This part of the report searches for the pressure that gives Si3GeC2 (P3m1) a mean nearest-neighbour distance of 1.96 Å, within 0.01 Å, based on calculations with PBEsol in the unnamed code. Only the settings 0, 5, 10, 15 and 20 GPa were available for the runs.

A first run was made at 0 GPa and gave 2.06 Å. Physics gives a clear hint here: pressure usually brings the atoms closer together. With the value too high, the next setting to try was 10 GPa, and it produced 2.00 Å. Drawing a straight line through the last two results, the target would be reached at about 16.7 GPa. The closest setting available is 15 GPa, and it gives 1.98 Å. A straight line through the last two runs reaches the target at about 20.0 GPa, so the next run was made at the nearest available setting, 20 GPa, which gives 1.96 Å. This meets the target of 1.96 Å within the tolerance, which brought the search to an end.